Our goal is to find, among 12 crystals that contain oxygen, a crystal with a density of 4.11 g/cm³, to within 0.06 g/cm³. The density is calculated with rigid-ion Morse in LAMMPS, one candidate at a time.

Here is the mean atomic mass of each candidate, known before the search starts.

```
candidate      structure  mean atomic mass (u)
BaSr2Zr3O9        P4/mmm                    49
Ti2SiGeO8           C2/m                    27
ZnSiO3              C2/m                    28
Zn4GeSn3O12           Cm                    44
ZrTiO4                Cm                    34
MgZnSiO4            C2/m                    26
Si2GeSnO8           P3m1                    31
Zr2TiSiO8           Cmmm                    32
Ba2SrCaSn4O12     I4/mmm                    53
ZrTi2SnO8            I-4                    36
Mg2NiO3             Immm                    26
MgAl2SnO6            R32                    29
```

We can use a trend from earlier results: among crystals that contain oxygen, the mean atomic mass and the density mostly rise together. So when the density should be higher, we pick a candidate whose mean atomic mass is higher.

Our first choice is Zr2TiSiO8, and we get 4.84 g/cm³.

The result exceeds the target. The next choice, MgZnSiO4, has a lower mean atomic mass of 26 u and gives 4.08 g/cm³.

That settles it: this is the crystal we were looking for, found after two runs.